Search over biaxial strain in its plane for a chosen minimum direct gap in Sb2Te3 (single layer)

Aim: find the biaxial strain in its plane at which Sb2Te3 (single layer) has a minimum direct gap of 0.835 eV, within 0.008 eV. Calculations with LDA in FLEUR MaX-R8.1. Before these calculations, each structure was relaxed with PBE. The calculations can be done at -3, -1.5, 0 and +1.5 % and at no other settings.

First run at -3 %: 1.011 eV. The starting setting was the end of the available range, and its value was too high. The search can move in one direction only. Next: 0 %, giving 0.834 eV.

That meets the target 0.835 eV within tolerance. Search stopped after two runs. By interpolation between the runs, the exact value 0.835 eV corresponds to about -0.02 %.